The question is: what biaxial strain in the (001) plane brings the band gap of KTaO3 (cubic perovskite) to 4.208 eV, to within 0.010 eV? The calculations use PBE0 in VASP 6.6.1. The crystal structures were relaxed beforehand with a different method, PBE. Only the following settings can be used in a run: -2, -1, 0, +1 and +2 %.

We start at 0 %. The result is 4.173 eV.

The result is too low, and one point does not give a direction. A second run at -1 % gives 4.207 eV.

The result meets the target of 4.208 eV within the tolerance. The search stops here.